Which of 13 crystals of two elements has an effective hole mass of 0.266 mₑ, within 0.040 mₑ? We calculate the effective hole mass for one candidate at a time with PW91 in FLEUR. Before these calculations, each structure was relaxed with PBEsol. Each candidate's minimum direct gap, taken from earlier calculations:

```
candidate           minimum direct gap (eV)
RbCl (rock salt)                        5.1
ZnS (zinc blende)                       2.2
GaAs (zinc blende)                      0.4
InP (zinc blende)                       0.6
AlP (zinc blende)                       3.3
CdSe (zinc blende)                      0.6
AlN (wurtzite)                          4.2
CsI (rock salt)                         4.1
BN (zinc blende)                        8.9
SnC (P6_3mc)                            0.9
BiF3 (ReO3 type)                        3.1
BeO (wurtzite)                          7.7
GaP (wurtzite)                          1.4
```

Earlier results for crystals of two elements link the two properties: a larger minimum direct gap usually means a larger effective hole mass. We use this to choose.

We start with GaAs, which gives 0.067 mₑ. The value is too low. Next comes SnC, whose minimum direct gap is larger, at 0.9 eV. It gives 0.219 mₑ. This lies below the target. We move to a larger minimum direct gap and pick GaP (1.4 eV). It gives 0.264 mₑ. This is the crystal we looked for.